Which of the films that contain barium has the wanted ionisation energy

Task: among 12 films that contain barium, identify one whose ionisation energy is 3.9 eV to within 0.1 eV. The ionisation energy is obtained with PBE0@PBE calculations in GPAW 26.7.0, one crystal at a time. The geometries used here come from relaxations with PBEsol. Earlier calculations give the band gap of each candidate, listed below.

```
candidate       crystal structure                     film  band gap (eV)
Ba2HF3(11-20)                 R3m                    8.7 Å            4.8
BaCaH2Cl2(100)                  –   9 Å, Ca at the surface            5.9
BaS(110)                rock salt                    9.1 Å            3.8
Ba2HfO4(001)               I4/mmm                    6.7 Å            4.6
BaCSNCl(010)               P2_1/m                    9.2 Å            6.0
BaHfS3(11-20)                P3m1                    6.7 Å            3.7
BaSrTe2(110)                    –  10 Å, Sr at the surface            3.1
Ba3GaN3(0001)              P6_3/m                    8.5 Å            2.2
BaTe(110)                       –  10 Å, Ba at the surface            3.0
Ba2PbO4(001)               I4/mmm                    6.6 Å            3.3
BaAg2S2(11-20)              P-3m1                    4.3 Å            3.0
BaPbH2Cl2(100)                  –   9 Å, Pb at the surface            3.6
```

We are guided by earlier results for films that contain barium: where the band gap is larger, the ionisation energy is mostly higher as well.

We begin with BaAg2S2(11-20), which gives 5.0 eV. The result is too high, so a crystal with a smaller band gap comes next: Ba3GaN3(0001), with a band gap of 2.2 eV. It gives 3.9 eV. Result: Ba3GaN3(0001) gives 3.9 eV, which meets the target. Two runs were needed in all.